Which of 9 crystals of three elements has a band gap of 0.87 eV, within 0.07 eV, is determined by calculating the band gap of one candidate at a time with LDA (VWN) in FLEUR. The calculations used structures previously relaxed with HSE06. The following table lists the mean atomic mass, already known, for each candidate.

| candidate | mean atomic mass (u) |
|---|---|
| Sc2InN3 (I4/mmm) | 41.1 |
| Cd2SnO4 (Pbam) | 58.2 |
| SrCaF4 (P4/nmm) | 33.9 |
| KTaO3 (cubic perovskite) | 53.6 |
| CaTiO3 (cubic perovskite) | 27.2 |
| Sc2GaN3 (C2/c) | 33.6 |
| ScGa3N4 (P-43m) | 38.8 |
| Bi2SO2 (Pnnm) | 96.4 |
| SnPb6Te7 (R-3m) | 161.1 |

Earlier results for crystals of three elements show that those with a higher mean atomic mass mostly have a smaller band gap. This guides the choice of candidates. Starting with CaTiO3, the calculated band gap is 1.82 eV. With the value too high, the next choice is KTaO3, whose mean atomic mass of 53.6 u is higher. The calculation gives 2.08 eV. The value for KTaO3 runs counter to the rule of thumb and moves away from the target. Factors other than the mean atomic mass evidently contribute, and further candidates are examined. As the result lies above the target, Bi2SO2 is chosen next for its higher mean atomic mass of 96.4 u. It yields 0.83 eV. This meets the target within the tolerance, and the crystal sought is thus identified.